At what pressure does the lattice parameter c of GaInCu2O4 (P-3m1) reach 11.4945 Å, to within 0.0030 Å? We answer this with calculations using PBEsol in VASP. Calculations can only be run at the following settings: 0, 3, 6, 9 and 12 GPa.

A first run at 6 GPa yields 11.5086 Å.

At this stage the value is too high. We know that pressure usually shortens the lattice parameters, so we move to 9 GPa and obtain 11.4945 Å.

The target of 11.4945 Å is met within the tolerance, and the search ends here.